# Tuning the band gap of CaTa2O6 (P4_2/mnm) by varying the biaxial strain in the (100) plane

For CaTa2O6 (P4_2/mnm), the biaxial strain in the (100) plane was varied to bring the band gap to 2.51 eV, within 0.01 eV. Each run was a revPBE calculation in SIESTA. The atomic positions and cell shapes came from an earlier relaxation with PBE. We were able to run the calculations at 0, +0.8, +1.6 and +2.4 % and at no other settings.

The search began at 0 %, with a result of 2.56 eV. The value from the first run was too high, and that run had been made at one end of the range of settings. This left only settings on one side, and of these +0.8 % was run next, giving 2.54 eV.

The last step had gone in the right direction but not far enough, so the next run was at +1.6 %, further on. This gave 2.51 eV. As this was close enough to 2.51 eV, the search was finished.